# Finding the wanted bulk modulus among crystals of four elements

We search 14 crystals of four elements for a bulk modulus of 164.5 GPa, with a tolerance of 6.0 GPa. Candidates are calculated one by one using MACE-MPA-0+D3(BJ) in MACE 0.3.16.

Earlier calculations give the mean nearest-neighbour distance for every candidate. These values are collected in the following table.

| candidate | mean nearest-neighbour distance (Å) |
|---|---|
| Al2Ag2SeS3 (C2) | 2.35 |
| AlIn3Hg2Te8 (C2) | 2.75 |
| Zn3Hg3SeS5 (P3m1) | 2.42 |
| Mg2TiGeO6 (R3) | 1.91 |
| BiSbTeSe2 (C2/m) | 2.88 |
| K5NaSb2O8 (P2) | 2.21 |
| ScAlGa2N4 (P-42m) | 1.94 |
| KNaLi2Te2 (Pmma) | 2.93 |
| Si2GeSnO8 (P2/m) | 1.83 |
| Al3GaIn2N6 (P31m) | 1.94 |
| LaSc2RuO6 (R3) | 2.07 |
| CsLaAu4O8 (I-4) | 2.12 |
| BiSbTeSe2 (R3m) | 2.91 |
| Ba2ZrPdO6 (Fm-3m) | 2.22 |

Earlier results for crystals of four elements suggest a rule. Those with a larger mean nearest-neighbour distance mostly show a lower bulk modulus, and this steers the choice.

1. First we calculate Zn3Hg3SeS5: the bulk modulus is 60.9 GPa.
2. The result falls short of the target. We pick a crystal with a smaller mean nearest-neighbour distance, Si2GeSnO8 at 1.83 Å, and obtain 243.7 GPa.
3. A straight line through the last two results puts the target at a mean nearest-neighbour distance of about 2.09 Å. Of those left, LaSc2RuO6 comes nearest (2.07 Å), and it gives 131.3 GPa.
4. We need a higher value and therefore a smaller mean nearest-neighbour distance. The next candidate, Mg2TiGeO6 (1.91 Å), yields 165.7 GPa.

The result matches the target of 164.5 GPa, so this is the crystal sought. The search ends after four runs.